Using revTPSS in VASP, the minimum direct gap is calculated for candidates from 12 crystals of two elements in turn until one lies within 0.1 eV of 1.0 eV.

The table lists the formation energy of each candidate, taken from earlier calculations.

| candidate | structure | formation energy (eV/atom) |
|---|---|---|
| Si11Ge3 | R3m | 0.01 |
| SnC | zinc blende | 0.68 |
| SiSn | P3m1 | 0.16 |
| BAs | zinc blende | -0.01 |
| BAs | wurtzite | 0.00 |
| CaBr2 | fluorite | -2.13 |
| TiC | zinc blende | -0.22 |
| SiSn | wurtzite | 0.16 |
| InP | wurtzite | -0.16 |
| CdSe | wurtzite | -0.55 |
| WO3 | P4/ncc | -1.97 |
| SiC | R3m | -0.37 |

The candidates are crystals of two elements. For such crystals of two elements, earlier results link a higher formation energy with a smaller minimum direct gap in most cases. The choice relies on this link. SiSn (P3m1) is calculated first and gives 0.4 eV. To bring the value up, TiC is calculated next, with a lower formation energy of -0.22 eV/atom. It yields 0.4 eV. The value falls short of the target, so the search moves to a lower formation energy. CdSe, at -0.55 eV/atom, gives 0.8 eV. The result is too low, so the next candidate has a lower formation energy: WO3, at -1.97 eV/atom. It gives 1.0 eV. The result matches the target of 1.0 eV within the tolerance, so this crystal is the one sought.